Volume per atom of TiSiC2 (P3m1) as a function of biaxial strain in the (0001) plane

The question addressed here is at which biaxial strain in the (0001) plane the volume per atom of TiSiC2 (P3m1) comes to 11.72 Å³, allowing a deviation of 0.02 Å³. Calculations with r2SCAN, run in GPAW, are used to answer it. Runs can be carried out at -2, -1, 0, +1 and +2 % and at no other settings.

The search begins at 0 %, where the result is 11.68 Å³.
The result up to here was too low. Given that stretching a crystal usually gives it more volume, the appropriate next setting was +2 %, and it gave 11.88 Å³.
Because the values at 0 % and +2 % lie on either side of the target, the next point is chosen at +1 %, between them. It gives 11.79 Å³.
Between the neighbouring settings 0 % and +1 % the result passes the target of 11.72 Å³, but neither of them lands within the tolerance, and no setting satisfies the search. The nearest result belongs to 0 %, with 11.68 Å³. Interpolating linearly between the two gives an estimate of about +0.4 %.